Here is a search problem. Which of these 14 crystals of space group I-42m has a band gap of 1.470 eV to within 0.100 eV? We answer it with GPAW 26.7.0 at the PW91 level, one candidate after another. A relaxation with r2SCAN provided the crystal structures for these calculations.

To guide the choice, we use the mean atomic mass, which is known for all candidates:

<table>
<tr><th>candidate</th><th>mean atomic mass (u)</th></tr>
<tr><td>Ga2HgS4</td><td>67</td></tr>
<tr><td>ZrHf2SnSe8</td><td>100</td></tr>
<tr><td>ZnAg2SnS4</td><td>66</td></tr>
<tr><td>ZrHf2SnS8</td><td>69</td></tr>
<tr><td>Cu3AsSe4</td><td>73</td></tr>
<tr><td>InAgSi2O6</td><td>37</td></tr>
<tr><td>Hf2InAgO6</td><td>68</td></tr>
<tr><td>ZnAg2PbS4</td><td>77</td></tr>
<tr><td>Tl2CdGeTe4</td><td>138</td></tr>
<tr><td>ZnAg2GeS4</td><td>60</td></tr>
<tr><td>LaAl2BiO6</td><td>50</td></tr>
<tr><td>ZnAg2SiS4</td><td>55</td></tr>
<tr><td>CaZn3O4</td><td>38</td></tr>
<tr><td>ZrHf2SnO8</td><td>58</td></tr>
</table>

Earlier results for crystals of space group I-42m show that those with a higher mean atomic mass mostly have a smaller band gap. We use this to guide the choice.

First up is ZrHf2SnS8, with a result of 1.000 eV. Since the result is too low, ZrHf2SnO8 comes next. Its mean atomic mass of 58 u is lower. The calculation gives 3.843 eV. The last two results define a straight line that meets the target at a mean atomic mass of around 67 u. The nearest remaining crystal is Ga2HgS4 (67 u), which gives 1.447 eV. The result is close enough, so the search can stop here with this crystal.